Using SevenNet-l3i5 in SevenNet 0.13.0, I calculate the formation energy of 14 crystals of space group Cmmm one at a time until one gives −0.960 eV/atom within 0.100 eV/atom.

For all candidates, the mean atomic mass is known in advance:

```
candidate,mean atomic mass (u)
TiNbS4,44.84
Mn3Zn4Pt,77.68
Ge4TeSe3,81.88
ZrGe3O8,36.43
Mn2AlB2,31.70
Zn2SeO,56.43
Mn2GaB2,40.24
Al8CoNiRh2Ru4,58.97
MgCdF4,35.45
Mn2InB2,49.26
LuAlB4,40.87
ZrTiO4,33.85
MnFe7,55.73
TiTeO4,39.91
```

Among crystals of space group Cmmm, those with a higher mean atomic mass have mostly shown a higher formation energy in earlier results. I relied on this when selecting candidates.

The first candidate is Al8CoNiRh2Ru4, with a formation energy of −0.805 eV/atom.

To bring the value down, I pick Zn2SeO, with a lower mean atomic mass (56.43 u), and get −0.940 eV/atom.

It matches the target of −0.960 eV/atom, so the search ends with this crystal.